We had 16 films with (010) faces that contain tin and wanted one with a work function of 3.42 eV, give or take 0.06 eV. Each candidate took its own PBEsol calculation in GPAW, one after the other. The table below gave the mean nearest-neighbour distance for every candidate, taken from earlier calculations.

```
candidate	crystal structure	film	mean nearest-neighbour distance (Å)
CuAuSn2(010)	Pnnm	3.6 Å	2.6259
Ag2PdSn(010)	P2_1/m	7.0 Å	2.7659
SiGeSn2(010)	Cm	5.5 Å	2.7136
AuPdSn8(010)	C222	17.4 Å	2.7706
AgAu2Sn(010)	Cmcm	10.2 Å	2.8844
Zn2Al2Sn(010)	–	14 Å, Sn at the surface	2.7464
HfSnO4(010)	Cmmm	3.4 Å	2.0393
BaCaGeSn(010)	–	9 Å, Ba at the surface	2.8866
AlIn2Sn3(010)	–	10 Å, Al at the surface	2.9381
CuPdSn2(010)	Pnnm	3.5 Å	2.5799
Ca2GaSn(010)	Amm2	6.8 Å	2.9112
Ni2Pd2Si3Sn(010)	–	11 Å, Sn at the surface	2.3767
Si2GeSnC2(010)	Cm	5.1 Å	1.9858
Si3GeSnC3(010)	Cm	10.3 Å	1.9584
Si3Ge3SnC(010)	Cm	5.8 Å	2.1834
Cu2SnS3(010)	Cc	11.4 Å	2.2825
```

For films with (010) faces that contain tin, earlier results suggested that when the mean nearest-neighbour distance was larger, the work function was mostly smaller. That steered the choice. We started with Ni2Pd2Si3Sn(010), which gave 4.51 eV. It was too high, so we went for a crystal with a larger mean nearest-neighbour distance. That was Ca2GaSn(010), at 2.9112 Å, and it came out at 3.41 eV. That matched the target of 3.42 eV, and the search ended after two runs.